# Finding the biaxial strain in the (0001) plane that gives NaPd2 (P6_3/mmc) a chosen in-plane stress

This section looks for the biaxial strain in the (0001) plane at which NaPd2 (P6_3/mmc) has an in-plane stress of 1.7 GPa. A deviation of 0.4 GPa is allowed. The calculations use PBE in VASP 6.6.1. We were limited to runs at -2.4, -1.2, +1.2 and +2.4 %.

The first run, at +2.4 %, gives 3.5 GPa. So far the result is too high. Since more stretching needs more tensile stress, the next setting should be +1.2 %. The run with +1.2 % gives 1.9 GPa. The result matches 1.7 GPa within the tolerance. So the search stops after two runs.